# The biaxial strain in the (0001) plane that gives WS2 (P6_3/mmc) a chosen minimum direct gap

For WS2 (P6_3/mmc), the aim is to locate the biaxial strain in the (0001) plane at which the minimum direct gap equals 1.60 eV within 0.03 eV. The runs below were done with LDA in ABINIT 10.8.3. All structures were first relaxed with PBE+D3(BJ), and the properties were then calculated on those geometries. For this question the available runs cover 0, +1.5, +3 and +4.5 % only.

A first calculation at 0 % returns 1.81 eV. Too high at the extreme setting, so the next run moves inward. At +1.5 % the result is 1.61 eV. The value is close enough to the target of 1.60 eV, which ends the search after two runs.